Which of these 13 crystals that contain tellurium has a lattice thermal conductivity at 300 K of 5 W/(m K), within 1 W/(m K)? The lattice thermal conductivity at 300 K is calculated with r2SCAN in the unnamed code, one candidate at a time.

We already have the mean atomic mass for all candidates, as shown here:

```
candidate	structure	mean atomic mass (u)
Cd6Te3Se2S	P3m1	103.94
ZnAg2GeTe4	I-4	108.02
Al4CdAs4Te	R3m	64.76
ZnAu2GeTe4	I-4	130.29
MgZn5Te6	Pmm2	93.07
Mg2TeSe	I-42d	63.80
KInTe2	I4/mcm	102.28
Cd4Te3Se	P-4m2	113.93
Cu2HgGeTe4	I-42m	113.84
MgHgTe2	I-42d	120.02
AlAgHg2Te4	I-42m	130.80
Cd2TeS	R3m	96.12
Zn2TeSe	I-42d	84.33
```

Since earlier results for crystals that contain tellurium show a higher mean atomic mass mostly going with a lower lattice thermal conductivity at 300 K, the search follows that pattern when choosing candidates. First up is Mg2TeSe. Its lattice thermal conductivity at 300 K comes out at 11 W/(m K). The result is above the target, so the next candidate should have a higher mean atomic mass. MgZn5Te6, with 93.07 u, comes out at 13 W/(m K). The rule of thumb fails for MgZn5Te6, whose result is further from the target. So the mean atomic mass alone isn't enough, and the search continues. Since that is too high, we pick AlAgHg2Te4, whose mean atomic mass is higher at 130.80 u. Its result is 1 W/(m K). A linear estimate from the last two results points to a mean atomic mass of about 118.22 u. The closest remaining candidate is MgHgTe2, at 120.02 u, and it gives 1 W/(m K). The result is below the target, so the next candidate should have a lower mean atomic mass. KInTe2, with 102.28 u, comes out at 1 W/(m K). That is too low, so next comes a crystal with a lower mean atomic mass: Cd2TeS, at 96.12 u. It gives 5 W/(m K). That fits, so the search stops with this crystal.